# Finding the biaxial strain in the (0001) plane that gives HfMoCN (P3m1) a wanted mean nearest-neighbour distance

Question: at what biaxial strain in the (0001) plane is the mean nearest-neighbour distance of HfMoCN (P3m1) equal to 2.186 Å, within 0.001 Å? Method: MACE-MPA-0 calculations with MACE 0.3.16. Keep in mind that runs can be done at -3.6, -2.4, -1.2 and 0 % and nowhere in between.

We start at −2.4 % and get 2.191 Å. So far the result is too high. We know that stretching a crystal usually moves its atoms apart, so we move to −3.6 % and get 2.186 Å. This is within the tolerance, so the search stops here.